## Finding the biaxial strain in the (001) plane that gives AlIn5N6 (P-4m2) a chosen mean nearest-neighbour distance

Which biaxial strain in the (001) plane yields a mean nearest-neighbour distance of 2.1041 Å (within 0.0006 Å) for AlIn5N6 (P-4m2)? We answer with PET-OMAD-S calculations in UPET 0.3.1. The set of possible settings consists of 0, +0.75, +1.5 and +2.25 % and nothing in between.

We begin with 0 %. The result is 2.0999 Å. We know that stretching a crystal usually moves its atoms apart. With the current value too low, this points to +0.75 %, which yields 2.1037 Å. We accept this result, since it falls within the tolerance around the target 2.1041 Å. The search ends after two runs.